The aim is to find which of 11 crystals of space group P-62m has a minimum direct gap of 3.208 eV, within 0.090 eV. The minimum direct gap is calculated with PBEsol in VASP 6.6.1, one candidate at a time.

From earlier calculations, the candidates have the following formation energies.

| candidate | formation energy (eV/atom) |
|---|---|
| Ca2H3NO6 | -1.67 |
| CaLiP | -1.06 |
| Rb5NaSe3 | -0.91 |
| Sr2H3NO6 | -1.68 |
| K5AgTe3 | -0.76 |
| Cs5NaSe3 | -0.96 |
| ThCs2F6 | -3.61 |
| Y3CCl5 | -1.21 |
| K5NaSe3 | -0.91 |
| LiO | -1.48 |
| Mg4AsBr5 | -1.26 |

In crystals of space group P-62m, earlier results link a higher formation energy mostly to a smaller minimum direct gap. This trend guides which candidate comes next.

The search begins with CaLiP, at 1.276 eV. To raise the result, Sr2H3NO6 is chosen for its lower formation energy of -1.68 eV/atom. It gives 3.211 eV. This crystal satisfies the target within tolerance and is the one sought.